Which of 11 crystals that contain cadmium has a Drude plasma energy of 6.8 eV, within 0.2 eV? We calculate the Drude plasma energy with PBE in VASP 6.6.1, one candidate at a time. Earlier calculations provide the Fermi velocity of every candidate, as listed here.

<table>
<tr><th>candidate</th><th>mean Fermi velocity (×10⁵ m/s)</th></tr>
<tr><td>Cd2AgRh (Heusler)</td><td>7.0</td></tr>
<tr><td>YCd3 (Fm-3m)</td><td>8.2</td></tr>
<tr><td>CdAg2Ge (Heusler)</td><td>9.6</td></tr>
<tr><td>Li2CdPb (Heusler)</td><td>10.4</td></tr>
<tr><td>BaCd (CsCl type)</td><td>5.9</td></tr>
<tr><td>MgCd2Ag (Heusler)</td><td>13.0</td></tr>
<tr><td>Cd2AgAu (Heusler)</td><td>14.3</td></tr>
<tr><td>TiCd (P4/nmm)</td><td>3.6</td></tr>
<tr><td>ScCdAg2 (Heusler)</td><td>5.0</td></tr>
<tr><td>Zr3Cd (Cu3Au type)</td><td>2.7</td></tr>
<tr><td>ZrCd (P4/nmm)</td><td>4.0</td></tr>
</table>

Earlier results show that, for crystals that contain cadmium, the Drude plasma energy is mostly higher where the Fermi velocity is higher. This is the rule we use to pick candidates.

The first candidate is TiCd, and its Drude plasma energy comes out at 4.2 eV.

That is too low, so next we take a crystal with a higher Fermi velocity: CdAg2Ge, whose Fermi velocity is 9.6 ×10⁵ m/s. It gives 6.4 eV.

A straight line through the last two results puts the target at a Fermi velocity of about 10.7 ×10⁵ m/s. Of the candidates left, Li2CdPb comes nearest (10.4 ×10⁵ m/s), and it gives 6.9 eV.

This crystal matches the target of 6.8 eV, so the search ends after three runs.